The mean nearest-neighbour distance of Co3PdSi4 (R3) is to be brought to 2.3329 Å, within 0.0020 Å, by adjusting the pressure. Each run is a PET-OMat-S calculation in UPET. Only the settings 0, 4, 8, 12 and 16 GPa may be used for the runs.

A first run at 0 GPa gives 2.3446 Å.
It is known that pressure usually brings the atoms closer together. With the current value too high, the appropriate next setting is therefore 8 GPa, giving 2.3229 Å.
A linear estimate from the last two results places the target near 4.3 GPa. The closest setting that can be used is 4 GPa, which yields 2.3335 Å.
This falls within the tolerance of the target, so the search ends.